### Determining the biaxial strain in the (0001) plane that yields a target electronic permittivity in WSe2 (P6_3/mmc)

This section seeks the biaxial strain in the (0001) plane for which WSe2 (P6_3/mmc) attains an electronic permittivity of 12.875, allowing a deviation of 0.002. The electronic permittivity is calculated with LDA using the unnamed code. Runs were possible at -1, -0.5, 0, +0.5 and +1 % only, and the discussion below is confined to these settings.

As a starting point, the calculation at 0 % gives 12.898. As the value exceeds the target and the direction of change is not yet known, a second run is carried out at -1 %. It gives 12.874. With this result, the target of 12.875 is met within the tolerance, and the search concludes after two runs.